Screening crystals of space group C2/m for a given Fermi velocity

Which of 12 crystals of space group C2/m has a Fermi velocity of 3.68 ×10⁵ m/s, within 0.20 ×10⁵ m/s? Candidates are calculated one at a time with PBEsol in VASP 6.6.1. From earlier calculations, the volume per atom of each candidate is known. The values are given in the following table.

| candidate | volume per atom (Å³) |
|---|---|
| TaNbW2 | 16.50 |
| TiMo | 15.72 |
| FeCo2Pd | 12.02 |
| AlPb | 23.95 |
| AlCo2Ni | 10.97 |
| NbRe2Mo | 15.39 |
| FePt3 | 14.33 |
| CoNi2Cu | 10.60 |
| Co2NiPt | 11.74 |
| CoRh | 12.04 |
| Al2CoRh | 12.90 |
| Co2PdPt | 12.89 |

Among crystals of space group C2/m, a larger volume per atom has mostly gone together with a higher Fermi velocity in earlier results, and the choice was made accordingly. The first candidate is TaNbW2, with a Fermi velocity of 6.60 ×10⁵ m/s. Too high a value calls for a smaller volume per atom. The next candidate, CoRh with 12.04 Å³, gives 2.73 ×10⁵ m/s. From the last two results, a linear estimate gives roughly 13.13 Å³ for the volume per atom. The candidate left that comes nearest is Al2CoRh (12.90 Å³). It gives 3.68 ×10⁵ m/s. The result matches the target of 3.68 ×10⁵ m/s, so this is the crystal sought. The search took three runs.